We search 9 crystals of space group Cm that contain tellurium for one with an effective hole mass of 0.28 mₑ to within 0.01 mₑ. Candidates are calculated one after another using SCAN in VASP. Relaxation of the crystal structures had been carried out earlier, with r2SCAN.

Values of the band gap are already available for all candidates from earlier calculations and are summarized in the following table.

| candidate | band gap (eV) |
|---|---|
| Mg7Te5SeS | 2.651 |
| Mg5HgTe6 | 1.880 |
| Ge3Sb2Te3Se3 | 0.442 |
| Cd7Te5SeS | 0.750 |
| Cd5HgTe6 | 0.561 |
| Cd3TeSeS | 0.842 |
| Be5HgTe6 | 1.678 |
| Zn7Te5SeS | 1.325 |
| Zn5HgTe6 | 1.011 |

In crystals of space group Cm that contain tellurium, as earlier results show, those with a larger band gap mostly also have a larger effective hole mass. The search is directed accordingly.

A first calculation for Zn7Te5SeS yields 0.23 mₑ. This is too low, so a crystal with a larger band gap comes next: Be5HgTe6, whose band gap is 1.678 eV. It gives 0.28 mₑ. No further crystals need to be examined, since this one meets the target within the tolerance.